Using PET-OMat-S in UPET 0.3.1, the maximum zone-centre phonon frequency without LO shift of 11 crystals of three elements is calculated one at a time until one comes to 604.9 cm⁻¹, within 20.0 cm⁻¹.

We already know the mean atomic mass of all the candidates. They are listed here:

| candidate | structure | mean atomic mass (u) |
|---|---|---|
| TaNiSi2 | Pmm2 | 73.95 |
| LaOs3Sn2 | P6/mmm | 157.84 |
| Be4Se3S | P-43m | 38.13 |
| ZrCdBi2 | R-3m | 155.40 |
| ScNbSi4 | I4/mmm | 41.70 |
| Zr6CN5 | P2/m | 52.45 |
| CuAg2Sn | Pmm2 | 99.50 |
| Al5InP6 | P3m1 | 36.30 |
| Ta6AlNi | Pm-3 | 146.42 |
| MnZn2Au | P4/mmm | 95.67 |
| TiWAs2 | Imm2 | 95.39 |

For crystals of three elements, earlier results suggest that the mean atomic mass and the maximum zone-centre phonon frequency without LO shift mostly move in opposite directions: a higher mean atomic mass tends to mean a lower maximum zone-centre phonon frequency without LO shift. I chose the candidates with this in mind. I started with MnZn2Au, which gave 213.9 cm⁻¹. The value is too low, so the next choice was Be4Se3S, whose mean atomic mass is lower at 38.13 u. It came out at 611.3 cm⁻¹. With 611.3 cm⁻¹, Be4Se3S meets the target of 604.9 cm⁻¹. In all, this took two runs.